Among 10 crystals of four elements, we look for one with a volume per atom of 23.25 Å³ within 0.60 Å³. PBEsol calculations in VASP handle one candidate after the other.

The table below lists the mean atomic mass of each candidate, which is already known.

\begin{tabular}{lrr}
\hline
candidate & structure & mean atomic mass (u) \\
\hline
Mg2GeSnO4 & Cm & 38.0 \\
TiCo2PtSi4 & Pm & 59.1 \\
Al5InSb5As & Pm & 77.8 \\
Cs2LiGaCl6 & Fm-3m & 55.5 \\
Fe6Ni2AsP3 & Pm & 51.7 \\
HfTiGe2O6 & Amm2 & 46.8 \\
CuAg2AsSe4 & Aem2 & 83.8 \\
Ga3Sb3As4P2 & Cm & 78.0 \\
Na6BrClO2 & Fm-3m & 28.5 \\
ZrCo2PbO6 & P4/mmm & 51.2 \\
\hline
\end{tabular}

Earlier results for crystals of four elements show that those with a higher mean atomic mass mostly have a larger volume per atom. This guides the choice among the candidates.

First, we calculate TiCo2PtSi4 and obtain 13.45 Å³. Since the value is too low, we move to a higher mean atomic mass and calculate CuAg2AsSe4 (83.8 u), which yields 23.55 Å³. With this result inside the tolerance, the search is complete.